Finding the biaxial strain in the (111) plane that gives ZnO (zinc blende) the wanted minimum direct gap

Let's find which biaxial strain in the (111) plane brings the minimum direct gap of ZnO (zinc blende) to 0.378 eV, within 0.010 eV. The calculations use PBEsol in VASP. Runs exist for 0, +1.5, +3 and +4.5 %. Those are the only settings we can pick from.

Starting at 0 %, the result is 0.579 eV.

So the opening run was at the edge of the range, and it gave too high a value. There is no room to go further out, which means every remaining candidate is on one side. We take +1.5 % next and get 0.518 eV.

A linear estimate from the last two points puts the target near +4.9 %. So we go to +4.5 %, the closest available setting, and get 0.380 eV.

This result is within the tolerance, which ends the search.